## Finding the share of B replaced by Al that gives BN (wurtzite) the right density

The question is which share of B replaced by Al gives BN (wurtzite) a density of 3.57 g/cm³, within a tolerance of 0.01 g/cm³. Each step is a calculation with LDA, carried out in VASP 6.6.1. Runs are available at 0, 16.7, 66.7, 83.3 and 100 % and at no other settings.

The search begins at 16.7 %, where the result is 3.55 g/cm³. Since the value is too low and the direction is not yet known, a second run is made at 83.3 %. It yields 3.37 g/cm³. That moved away from the target, so the search turns around and tries 0 % on the other side, obtaining 3.57 g/cm³. With that, the target of 3.57 g/cm³ is met within the tolerance, and three runs turned out to be enough.